For NbAlO4 (C2/m), the aim is to locate the biaxial strain in the (100) plane at which the band gap equals 3.43 eV within 0.01 eV. The runs below were done with PBE in VASP. For this question the available runs cover 0, +1.5, +3 and +4.5 % only.

A first calculation at 0 % returns 3.57 eV.

Too high at the extreme setting, so the next run moves inward. At +3 % the result is 3.43 eV.

The result lies within the allowed deviation from the target, so the search ends after two runs.